We ask at which biaxial strain in its plane the ionisation energy of Ge2Bi2Se5 (single layer) reaches 5.66 eV, within 0.01 eV, and answer with TPSS calculations in VASP. Runs are available at -0.5, 0, +0.5 and +1 % and at no other setting, so the answer must be one of these.

A first calculation at 0 % gives 5.61 eV.

That is too low, and one run does not show which way to go, so we try +0.5 %. It gives 5.63 eV.

A linear estimate from the last two runs points to about +1.25 %. We run at +1 %, the closest setting we have, and get 5.66 eV.

We are now within the tolerance, so no further run is needed. The search takes three runs in total.